At which strain along [010] under uniaxial stress does the uniaxial stress of GaIn3Sb2As2 (Pmm2) come to 0.348 GPa, within 0.070 GPa? This question is addressed by r2SCAN calculations performed with GPAW. Runs are available exclusively at -1, -0.5, +0.5 and +1 %, and no intermediate settings were examined.

An initial run at -1 % yields -0.743 GPa. The result to date is too low. It is established that more stretching needs more tensile stress, so the search continues with +0.5 %, for which a value of 0.380 GPa is obtained. This value meets the target within the tolerance, and no further calculations are required. The interpolated setting for exactly 0.348 GPa is approximately +0.457 %.